Which of 10 crystals that contain oxygen has a bulk modulus of 58.79 GPa (tolerance 7.00 GPa)? Candidates are evaluated sequentially with PBEsol in the unnamed code. Earlier calculations give the volume per atom of each candidate:

```
candidate,volume per atom (Å³)
TiVO4 (P-42_1m),9.980
Al2O3 (R-3),8.996
ZrHfTiGeO8 (I-4),10.450
Ba2MnCrO6 (P4/mmm),11.721
Si2GeSnO8 (C2),15.348
LuHO2 (Pa-3),9.981
KNaSb2O6 (R3),14.552
MnCdC2O6 (R-3),10.700
Ta3NbGa4O16 (I-42m),12.176
TaAlPb2O6 (Fm-3m),11.990
```

Previous results for crystals that contain oxygen establish a tendency for the bulk modulus to be lower where the volume per atom is larger. The search makes use of this.

The search starts with Al2O3: 197.37 GPa. Since the result is too high, the next candidate has a larger volume per atom. Ta3NbGa4O16, with 12.176 Å³, gives 183.05 GPa. The next candidate, Si2GeSnO8, has a larger volume per atom of 15.348 Å³, chosen because the last result was too high. Its result is 14.06 GPa. A straight line through the last two results places the target at a volume per atom of about 14.508 Å³. The closest remaining candidate is KNaSb2O6 (14.552 Å³), which gives 55.55 GPa. With this result, the crystal matching the target of 58.79 GPa is found.